The strain normal to the plane of NiRu3 (Pmm2) should come to -2.04 % (tolerance 0.20 %). The biaxial strain in the (001) plane is varied, and each setting is calculated with CHGNet 0.3.0 in the chgnet package. Calculations are limited to -1.5, -0.75, +0.75 and +1.5 %.

Starting at -1.5 %, the calculation gives 2.21 %. A crystal that is stretched in a plane usually gets thinner across it. With the value too high, that points to +0.75 % as the next setting. Result: -0.93 %. Straight-line estimate: +1.55 %. The run at +1.5 %, nearest to it, yields -1.96 %. Close enough to -2.04 %. Stopped after three runs.